We have 11 crystals of space group Fm-3m that contain oxygen and want the one whose band gap is 0.846 eV, within 0.070 eV. Each candidate gets its own mBJ calculation in VASP, one after another. The starting point is a set of structures relaxed with PBE, a different method from the one behind these results.

For every candidate the mean atomic mass is already known, and here it is:

```
candidate,mean atomic mass (u)
Ba2TiPbO6,63
Ba2TiSnO6,54
NaYZr2O6,39
Sr2TiSnO6,44
TaPb2BiO6,90
Sr2HfTiO6,50
ScTaGe2O6,47
Ba2HfTiO6,60
InPb2BiO6,83
Ba2YNbO6,55
K2TaNbO6,45
```

Among earlier results for crystals of space group Fm-3m that contain oxygen, those with a higher mean atomic mass mostly have a smaller band gap, so that is what guides the choice here. We start with K2TaNbO6, and its band gap comes out as 2.723 eV. The result is too high, so a crystal with a higher mean atomic mass comes next: InPb2BiO6, with a mean atomic mass of 83 u. It gives 0.872 eV. So this is the crystal we were looking for.